### Finding the biaxial strain in the (001) plane that gives Tl2SnCl6 (Fm-3m) the minimum direct gap we want

The question here is simple: which biaxial strain in the (001) plane gives Tl2SnCl6 (Fm-3m) a minimum direct gap of 2.714 eV, to within 0.010 eV? We answer it step by step with r2SCAN calculations in VASP. Each calculation has to use one of the settings listed here: -3.6, -2.4, -1.2 and 0 %.

We begin at 0 %, which gives 2.970 eV.
Our first run sat at one end of the range of settings, and the value it gave was too high. The only way forward is towards the other end, so we try -1.2 % next and obtain 2.887 eV.
Using a linear estimate based on the last two runs, the target should lie at about -3.7 %. We try -3.6 %, the nearest available setting, which gives 2.711 eV.
That is close enough to the target of 2.714 eV, and we can stop.

For reference, here are all of the runs from this example, in the order we made them.

```
strain (%)  minimum direct gap (eV)
0                             2.970
-1.2                          2.887
-3.6                          2.711
```